### Density among crystals of space group C2 that contain selenium

The aim is to find, among 11 crystals of space group C2 that contain selenium, one with a density of 4.337 g/cm³ within 0.070 g/cm³. Candidates are calculated one after the other with r2SCAN in VASP.

The following table lists the mean atomic mass of each candidate, which is already available.

```
candidate      mean atomic mass (u)
ZnGa4CdSe8                       78
Zr3HfSe7S                        86
Cd2HgTeSeS                      111
ZnAl4CdSe8                       66
CdCu2GeSe2S2                     67
ZnIn4CdSe8                       91
Sn4TeSeS6                        73
Sn4Se7S                          88
Sn2SeS3                          69
TiSn3Se2S6                       63
Zn2Cu4GeSnSe8                    76
```

Earlier results for crystals of space group C2 that contain selenium show that those with a higher mean atomic mass mostly have a higher density. This trend guides the choice of candidates.

We start with Sn4Se7S, which gives 4.578 g/cm³.

Above the target, the search moves to a lower mean atomic mass and takes Zr3HfSe7S (86 u). This gives 5.432 g/cm³.

The result for Zr3HfSe7S moved away from the target, against the rule of thumb, so the mean atomic mass is not all that counts. The search continues. Being above the target, this calls for a lower mean atomic mass. ZnAl4CdSe8, at 66 u, gives 4.339 g/cm³.

This crystal satisfies the tolerance and is the one looked for, and the search concludes after three runs.